At what pressure does BeSe (NiAs type) reach a lattice parameter c of 5.38 Å, within 0.01 Å? Calculations with PBEsol in GPAW 26.7.0 can answer that, as follows. Only the following settings can be run: 0, 2, 4, 6 and 8 GPa.

The first run, at 0 GPa, gives 5.51 Å.
So far the result is too high, and because pressure usually shortens the lattice parameters, the search moves to 2 GPa. That run gives 5.47 Å.
The linear estimate from the last two runs is about 6.5 GPa. The nearest setting I can use is 6 GPa, and it gives 5.41 Å.
A straight line through the last two runs reaches the target at about 8.0 GPa. The nearest available setting is 8 GPa, which gives 5.38 Å.
That counts as a match for the target, and the search is finished after four runs.